### Targeting a specified minimum direct gap in Y2O3 (P-3m1) through control of shear strain between [0001] and [11-20]

Calculations with sX-LDA, performed in VASP 6.6.1, are used to determine the shear strain between [0001] and [11-20] at which the minimum direct gap of Y2O3 (P-3m1) equals 5.61 eV to within 0.01 eV. The crystal structures used in these calculations had previously been relaxed with r2SCAN. Calculations are available only at the following settings: 0, +1.8, +3.6 and +5.4 %.

Starting at 0 %, one obtains 5.70 eV.
The first run lay at the limit of the available settings, and its value is too high. Of the settings left, +1.8 % is taken next. The result is 5.69 eV.
The last step moved in the right direction but not far enough. The next run is therefore made further on, at +3.6 %, and gives 5.66 eV.
Drawing a straight line through the two most recent points, one expects the target at roughly +6.6 %. The run at +5.4 %, the nearest available setting, gives 5.61 eV.
The target of 5.61 eV is thereby met within the tolerance, and the search stops here.